At what pressure does the mean nearest-neighbour distance of GaCuO2 (R-3m) come to 1.876 Å, within 0.001 Å? Calculations with PBEsol+D3 in SIESTA 5.4.2 will settle this. It is worth stating the constraint explicitly: the only settings available for runs are 0, 2.5, 5, 7.5 and 10 GPa.

The first calculation is done at 0 GPa. It gives 1.883 Å.
The value so far is too high. Since pressure usually brings the atoms closer together, the next setting should lie on the side this indicates, and so we take 5 GPa, which gives 1.869 Å.
A straight line through the last two runs reaches the target at about 2.5 GPa. The nearest available setting is 2.5 GPa, and it gives 1.876 Å.
The result is close enough to the target of 1.876 Å, and no further runs are needed.